# Finding the biaxial strain in the (001) plane at which SiGeO4 (Cmmm) reaches a target density

Target: a density of 5.33 g/cm³ ± 0.02 g/cm³ for SiGeO4 (Cmmm). Runs with LDA in the unnamed code vary the biaxial strain in the (001) plane until the target is met. Runs are possible only at -1.5, 0, +1.5 and +3 %.

At 0 %, the first result is 5.43 g/cm³. The value so far is too high. Since stretching a crystal usually lowers its density, the next run uses +1.5 %. It gives 5.32 g/cm³. This lies within the tolerance, so the search ends after two runs. Interpolation between the runs gives about +1.36 % for exactly 5.33 g/cm³.